For H2C9S2N2Cl2 (P-1), the pressure was sought at which the lattice parameter b equals 7.37 Å, within 0.02 Å. The answer was obtained from PET-MAD-S 1.6+D3(BJ) calculations in UPET 0.3.1. Only 0, 0.5, 1, 1.5 and 2 GPa are available as settings for these runs.

The first run, at 0 GPa, gave 7.73 Å.

So far the value is too high. The next setting, 0.5 GPa, was picked on the side indicated by the fact that pressure usually shortens the lattice parameters, and it gave 7.59 Å.

From a straight line through the last two runs, the target is expected at about 1.29 GPa. The closest available setting is 1.5 GPa, and it gave 7.37 Å.

With this result the target of 7.37 Å is reached within the tolerance, and the search was ended after three runs.